The density of TiGeO4 (F-43m) depends on the pressure, and MACE-MPA-0+D3(BJ) runs in MACE are used to find where it reaches 2.29 g/cm³, within 0.01 g/cm³. Only the settings 0, 1.5, 3, 4.5 and 6 GPa are supported for runs.

Starting at 6 GPa, the run returns 2.35 g/cm³. The current value is too high. Since pressure raises the density, the next run uses 4.5 GPa, which gives 2.33 g/cm³.

The last two runs define a straight line that meets the target at about 1.5 GPa. The nearest possible setting, 1.5 GPa, yields 2.26 g/cm³. Drawing a straight line through the last two results puts the target near 2.8 GPa. The next run uses 3 GPa and gives 2.29 g/cm³. This is within the tolerance of the target, and the search ends after four runs.

The table below lists all runs described above, in the order in which they were made.

```
pressure (GPa)  density (g/cm³)
6                          2.35
4.5                        2.33
1.5                        2.26
3                          2.29
```